### Selection of crystals that contain carbon by shear modulus

The aim is to identify, among 15 crystals that contain carbon, a crystal with a shear modulus within 5 GPa of 66 GPa. The shear modulus is obtained with PET-OMAD-S in UPET for a single candidate at a time. For each of the candidates, the formation energy is already known from previous calculations and is shown below.

| candidate | formation energy (eV/atom) |
|---|---|
| Sc3ZrB2C4 (Amm2) | -0.6598 |
| HfAlC2 (P4/mmm) | -0.1072 |
| RbBC7 (Amm2) | -0.0991 |
| Zr3Hf3Al6C10 (P-3m1) | -0.6125 |
| TiGeSnC (P3m1) | 0.4483 |
| TaNb3C2N2 (I4/mmm) | -0.9096 |
| Ta3WC2N2 (Cm) | -0.7955 |
| Zr4SiC (Imma) | -0.4241 |
| YMg2AsC (P4mm) | -0.4848 |
| Ti6C5N (C2/m) | -1.1330 |
| Ti4Ta3VC8 (C2/m) | -0.8399 |
| TiTa3C4 (Pm-3m) | -0.8001 |
| Ge2C (Fd-3m) | 0.8210 |
| Si3Ge3SnC (P3m1) | 0.2026 |
| Si6SnC3 (Cm) | 0.4006 |

The selection is guided by a trend found earlier for crystals that contain carbon: those with a higher formation energy tend to have a lower shear modulus.

The first candidate is Zr3Hf3Al6C10, for which the shear modulus comes out as 148 GPa. As the result exceeds the target, the next candidate should have a higher formation energy. Si3Ge3SnC, with 0.2026 eV/atom, gives 51 GPa. On a linear estimate from the two most recent results, the target corresponds to a formation energy near 0.0766 eV/atom. The closest remaining candidate is RbBC7, at -0.0991 eV/atom. Its result is 65 GPa. This crystal therefore meets the requirement, and the search ends.